Which of 13 crystals that contain cadmium has a bulk modulus of 106 GPa, within 4 GPa? To find out, we calculate the bulk modulus with MACE-MPA-0 in MACE, one candidate at a time. Previous calculations provide a starting point: the formation energy of each candidate, shown here.

\begin{tabular}{lr}
\hline
candidate & formation energy (eV/atom) \\
\hline
Cd6SeS5 (Cm) & -0.645 \\
Mg2CdAu (Heusler) & -0.351 \\
CdPdO2 (Pmna) & -0.849 \\
MgScGa3CdO8 (R3m) & -2.294 \\
ZnCdC2O6 (R32) & -1.548 \\
Lu2CdS4 (spinel) & -1.688 \\
MgZnCd2S4 (P222\_1) & -0.877 \\
Mn3CdTe4 (P-3m1) & -0.177 \\
TiCdNiCu (P4mm) & -0.152 \\
Be3CdTe2S2 (R3m) & -0.511 \\
Mg2Zn3CdO6 (Pm) & -1.818 \\
Al3InCd2O8 (Cm) & -2.228 \\
Zn2CdTe3 (Imm2) & -0.490 \\
\hline
\end{tabular}

The choice is guided by a pattern seen earlier in crystals that contain cadmium. Those whose formation energy is higher mostly have a lower bulk modulus.

First up is MgScGa3CdO8, and its bulk modulus is 151 GPa. The value lies above the target. A crystal with a higher formation energy should help, so ZnCdC2O6 (-1.548 eV/atom) is next, giving 103 GPa. So this is the crystal we set out to find, and it took two runs to get there.